## Finding the pressure that gives Ga2InP3 (Imm2) its desired lattice parameter c

The aim here is to find the pressure at which Ga2InP3 (Imm2) attains a lattice parameter c of 5.52 Å, to within 0.01 Å. The answer comes from calculations with LDA, run in CP2K. Calculations are available only at the following settings: 0, 2, 4 and 8 GPa.

At 0 GPa, the starting point, the calculation returns 5.56 Å. It is well established that pressure usually shortens the lattice parameters. As the current result was too high, the setting 4 GPa was the sensible next choice, and it returned 5.48 Å. A straight line through the last two runs reaches the target at about 2.0 GPa. The nearest available setting is 2 GPa, which gives 5.52 Å. The result falls within the tolerance, which concludes the search.